At which biaxial strain in the (110) plane does the minimum direct gap of PbTiO3 (P4mm) come to 2.70 eV, within 0.01 eV? This was determined from r2SCAN calculations in GPAW. All calculations were performed on structures relaxed beforehand with PBEsol. Only the settings 0, +1, +2 and +3 % are accessible in the present set of runs.

At 0 %, the initial calculation yields 2.56 eV. +2 % was tried next, because the first run, made at the end of the range of settings, gave a value that was too low and left candidates on one side only. It gave 2.68 eV. Continuing beyond the previous setting to +3 % gives 2.70 eV. No further settings were tried, as this value falls within the tolerance. The search thus required three runs.